The goal is to find the share of Sr replaced by Ba that brings the mean nearest-neighbour distance of Sr3Zr2Nb2O12 (R-3m) to 2.1316 Å, with a tolerance of 0.0010 Å. Each run is a PBEsol calculation in Quantum ESPRESSO. The available runs cover 0, 33.3, 66.7 and 100 %, and no other settings.

At 100 %, the first calculation gives 2.1547 Å. With 66.7 %, the next run gives 2.1449 Å. This is the only direction left, because the first run used the last setting at one end of the range and its value was too high. From a straight line through the last two points, the target should lie near 22 %. The closest setting we can use is 33.3 %, and there the result is 2.1346 Å.

The result moved the right way without reaching the target. A run further on, at 0 %, gives 2.1313 Å. That meets the target of 2.1316 Å within the tolerance, and the search ends. For exactly 2.1316 Å, interpolating between the runs gives a setting of about 3.0 %.